Finding the strain along [100] under uniaxial stress that gives Pb3C (Pm) the density we want

I searched for the strain along [100] under uniaxial stress at which the density of Pb3C (Pm) is 9.32 g/cm³, give or take 0.01 g/cm³, using PBEsol in the unnamed code. Keep in mind that the calculations can only be done at -3.6, -2.4, -1.2 and 0 %.

The run at 0 % came first, with 9.25 g/cm³. With the current value too low, and given that stretching a crystal usually lowers its density, the sensible next step was -2.4 %. It produced 9.32 g/cm³. With that, the target of 9.32 g/cm³ is met within the tolerance, and the search is done.